Selecting a crystal by minimum direct gap from a set of crystals that contain aluminium

Using SCAN calculations in VASP 6.6.1, one crystal at a time, we look among 12 crystals that contain aluminium for a minimum direct gap of 1.33 eV, within 0.20 eV. Before these calculations, the structures were relaxed with r2SCAN, a different method. For each candidate we already know the mean atomic mass, as shown in the following table.

| candidate | mean atomic mass (u) |
|---|---|
| LaYScAlO6 (R3) | 39.6 |
| AlGa2Sb3 (P3m1) | 88.6 |
| Lu2NbAlO7 (Cm) | 52.9 |
| Al4CdAs4Te (R3m) | 64.8 |
| Al4Sb3P (Pmm2) | 63.0 |
| TaAlO4 (Cmc2_1) | 45.3 |
| LaAlO3 (R-3c) | 42.8 |
| AlGa2In3P6 (Cm) | 58.1 |
| LiHf2AlO6 (P4/mmm) | 48.7 |
| Al2InBN4 (P3m1) | 29.5 |
| GaAlN2 (P3m1) | 31.2 |
| Al6MoO12 (R-3) | 23.7 |

Earlier results for crystals that contain aluminium show that mean atomic mass and minimum direct gap mostly move in opposite directions, so that a higher mean atomic mass tends to go with a smaller value of minimum direct gap. We use this to guide the choice among the candidates. First we calculate GaAlN2 and obtain a minimum direct gap of 3.30 eV. The value lies above the target, so the next candidate should have a higher mean atomic mass. We take Lu2NbAlO7, with 52.9 u, and obtain 4.58 eV. The result for Lu2NbAlO7 moved away from the target, against the rule of thumb, so the mean atomic mass is not all that counts. We continue the search. We are above the target and therefore move to a higher mean atomic mass. For AlGa2Sb3, at 88.6 u, we find 0.28 eV. That falls short, so we pick a candidate with a lower mean atomic mass, namely Al4CdAs4Te (64.8 u), which yields 1.10 eV. The straight line through the two latest results meets the target at a mean atomic mass of about 58.1 u. Among the remaining crystals AlGa2In3P6, with 58.1 u, is closest, and its result is 1.31 eV. We have therefore found the crystal we were looking for, after five runs in total.